Sought here is a crystal among 11 crystals that contain zinc with an effective electron mass of 0.394 mₑ, within 0.020 mₑ. Values come from LDA in GPAW, one candidate at a time.

Listed below is the minimum direct gap for each candidate, taken from earlier calculations.

```
candidate  structure  minimum direct gap (eV)
Zn2SiO4        I-42m                     3.27
ZnSnO3          C2/m                     0.95
MgZnSe2          R3m                     1.59
Zn8SeS7         P3m1                     1.62
ZnCd5Te6        P3m1                     0.61
Zn3CdSeS3       P3m1                     0.72
ZnAlBS4          I-4                     2.93
Mg4ZnCdO6      P-3m1                     2.41
MgHf2ZnO6         R3                     4.61
Mg2ZnO3        P-3m1                     3.43
MgZn2Te3        P3m1                     1.37
```

The choice is guided by earlier results for crystals that contain zinc: where the minimum direct gap is larger, the effective electron mass is mostly larger too.

The first candidate is ZnSnO3, and its effective electron mass comes out as 0.181 mₑ. Below target, so the search moves to a larger minimum direct gap: Zn8SeS7 at 1.62 eV gives 0.160 mₑ. Against expectation, Zn8SeS7 lands further from the target. Clearly minimum direct gap alone does not decide, and the search continues. Since the result falls short of the target, Mg4ZnCdO6 follows, with a larger minimum direct gap of 2.41 eV, and yields 0.405 mₑ. Mg4ZnCdO6 meets the target of 0.394 mₑ with 0.405 mₑ, after three runs.